Aim of these runs: find the biaxial strain in its plane at which the electron affinity of PbSeO3 (single layer) comes to 1.801 eV within 0.010 eV. Method: PBE, program: GPAW. The geometries come from an earlier relaxation with PBEsol. My calculations are restricted to -1.5, 0, +1.5 and +3 %, so the answer has to come from those runs.

Run 1, at 0 %, gives 1.862 eV. That is too high, and one run does not tell me which way to move, so I try +1.5 % next. It gives 1.949 eV. The linear estimate from the last two runs is about -1.1 %. Nearest setting available: -1.5 %. Result: 1.796 eV. That is inside the tolerance, and I need no further runs.